Which of 12 crystals that contain selenium has an effective electron mass of 0.346 mₑ, within 0.010 mₑ? To answer this, we calculate the effective electron mass of one candidate after another with TASK in GPAW 26.7.0. Before these calculations, the structures were relaxed with a different method, r2SCAN. The table below lists the band gap of the candidates, as obtained in earlier calculations.

```
candidate       structure  band gap (eV)
NaBiSe2              R-3m           2.17
CsYHgSe3             Cmcm           2.56
MgZn3SeS3              Pm           3.71
Ag6AsPSe8              Pm           0.93
ZnCdSeS              P3m1           2.29
GaCuSiSe4             I-4           2.37
Mg3Zn2Cd5Se4S6         P1           2.92
Zn2CdTeSe2           P3m1           1.13
Li2Ga2SeS3             C2           4.37
AlAgSiSe4             I-4           3.18
Sr3Te2Se            P-6m2           3.38
GaAuHg2Se3S            Cm           0.50
```

For crystals that contain selenium, earlier results indicate that the effective electron mass is mostly larger where the band gap is larger. The choice of candidate is guided accordingly.

We begin with CsYHgSe3, for which the calculation gives 0.396 mₑ. The result exceeds the target. We therefore turn to NaBiSe2, whose band gap is smaller at 2.17 eV, and obtain 0.252 mₑ. The last two results suggest, on a straight line, a band gap of about 2.42 eV. We therefore calculate GaCuSiSe4, whose band gap of 2.37 eV is the closest remaining, and obtain 0.346 mₑ. This meets the requirement, and the search is complete after three runs.